Step by step: matching a target surface energy among films with (10-10) faces

Among 15 films with (10-10) faces, we look for one whose surface energy comes to 2.604 J/m², allowing 0.090 J/m² either way. We calculate the surface energy with PBEsol in VASP, one crystal at a time.

The table below lists the mean nearest-neighbour distance of each candidate, known from earlier calculations.

| candidate | crystal structure | film | mean nearest-neighbour distance (Å) |
|---|---|---|---|
| In3Sb2As(10-10) | P-3m1 | 7.1 Å | 2.812 |
| FeSb(10-10) | NiAs type | 3.4 Å | 2.518 |
| Al2CdPt(10-10) | P-3m1 | 10.7 Å | 2.518 |
| CoRh(10-10) | R-3m | 3.8 Å | 2.426 |
| SbTe(10-10) | P-3m1 | 8.7 Å | 2.856 |
| ScGa2InO6(10-10) | P-3m1 | 5.7 Å | 1.943 |
| AlInAs2(10-10) | P-3m1 | 6.7 Å | 2.647 |
| MnPdGe(10-10) | P-62m | 4.1 Å | 2.547 |
| Nb2CN(10-10) | R-3m | 3.6 Å | 2.055 |
| Pd6Si2Ge(10-10) | P-62m | 17.0 Å | 2.427 |
| Ga3As2P(10-10) | P6_3mc | 10.2 Å | 2.378 |
| PtTe(10-10) | NiAs type | 3.7 Å | 2.722 |
| NiAg(10-10) | R-3m | 6.2 Å | 2.493 |
| Ni3Mo2P(10-10) | P6_3/mmc | 4.1 Å | 2.318 |
| Pt2Ge(10-10) | P-62m | 11.8 Å | 2.476 |

When we choose among the candidates, a pattern from earlier results helps. In films with (10-10) faces, those with a larger mean nearest-neighbour distance mostly have a lower surface energy.

The first candidate is FeSb(10-10). Its surface energy comes out as 1.198 J/m². Since the value is too low, a crystal with a smaller mean nearest-neighbour distance is chosen next. This is Nb2CN(10-10), with 2.055 Å, and it gives 2.634 J/m². This falls within the tolerance, so the search is complete after two runs, and this crystal is our answer.